Task: find the pressure at which Si5Ge (I-4m2) has a lattice parameter c of 16.3341 Å, give or take 0.0100 Å. Each run uses PET-OMAD-S in UPET 0.3.1. Calculations can be run at 0, 1, 2 and 4 GPa, and at no other setting.

At 0 GPa, the starting point, the value is 16.3994 Å. The current value is too high. It is known that pressure usually shortens the lattice parameters. This points towards 2 GPa, which gives 16.2750 Å.

A linear estimate from the last two points puts the target near 1.0 GPa. We run at 1 GPa, the closest setting on offer, and get 16.3355 Å. The target is met, so the search finishes.